Among 12 crystals of three elements, one with a maximum zone-centre phonon frequency without LO shift of 345.39 cm⁻¹, within 20.00 cm⁻¹, is sought. Candidates are calculated one at a time with PBE in SIESTA.

The mean atomic mass of each candidate is already known:

| candidate | mean atomic mass (u) |
|---|---|
| HfPtSi (half-Heusler) | 134 |
| CdCoO2 (P-4m2) | 51 |
| Al2NiCu (P4/mmm) | 44 |
| RbBF4 (P4/mbm) | 29 |
| Mg2ZnPd (P4/mmm) | 55 |
| In3As2P (I-4m2) | 88 |
| GaSbN2 (P-4m2) | 55 |
| In2AsP (P-4m2) | 84 |
| NbTlO4 (Cmmm) | 60 |
| Li2LaIn (Heusler) | 67 |
| KIO4 (F-43m) | 38 |
| BaHgBi (P-6m2) | 182 |

Among crystals of three elements, a higher mean atomic mass mostly goes with lower values of maximum zone-centre phonon frequency without LO shift, according to earlier results. The search uses this.

For HfPtSi, the first candidate, the maximum zone-centre phonon frequency without LO shift is 266.63 cm⁻¹.

The value is too low, so In2AsP is tried next for its lower mean atomic mass of 84 u. It gives 301.56 cm⁻¹.

That is too low, so a crystal with a lower mean atomic mass comes next: Li2LaIn, with 67 u. It gives 329.38 cm⁻¹.

That meets the target of 345.39 cm⁻¹, and the search stops after three runs.